The task is to find, among 14 films with (11-20) faces, one whose electron affinity is 3.025 eV to within 0.060 eV. Each candidate is calculated in turn with PW91 in SIESTA 5.4.2. The structures used here had already been relaxed with another method, PBEsol. For each candidate, the band gap is known from previous calculations. We list these values first.

| candidate | crystal structure | film | band gap (eV) |
|---|---|---|---|
| MgZnCd2S4(11-20) | P3m1 | 8.0 Å | 2.49 |
| LaYO3(11-20) | P3m1 | 7.6 Å | 3.34 |
| Cd5SeS4(11-20) | R3m | 4.2 Å | 2.33 |
| Si(11-20) | P6_3/mmc | 5.7 Å, H-capped | 2.25 |
| Hf2NiPtSn2(11-20) | R3m | 4.4 Å | 0.33 |
| Ga2AsN(11-20) | P3m1 | 5.4 Å | 0.61 |
| AlGa2AsP2(11-20) | P3m1 | 7.8 Å | 1.18 |
| Mg2Zn3Se2S3(11-20) | R3m | 5.9 Å | 2.98 |
| In2SbP(11-20) | P3m1 | 8.7 Å | 1.21 |
| B2PN(11-20) | R3m | 8.7 Å | 0.24 |
| Pb5TeSeS3(11-20) | R3m | 6.4 Å | 0.62 |
| TiSiC2(11-20) | P6_3mc | 8.1 Å | 0.60 |
| ZnSnSbAs(11-20) | R3m | 4.3 Å | 0.72 |
| VGaC2(11-20) | P6_3mc | 6.6 Å | 0.50 |

Earlier results for films with (11-20) faces suggest a trend: a larger band gap usually comes with a smaller electron affinity. The choice of candidates follows this trend.

We begin with In2SbP(11-20), which gives 3.655 eV. To bring the result down, we pick a crystal with a larger band gap, namely Si(11-20) at 2.25 eV. The calculation gives 3.051 eV. So this crystal fits the target within the tolerance, and we stop here.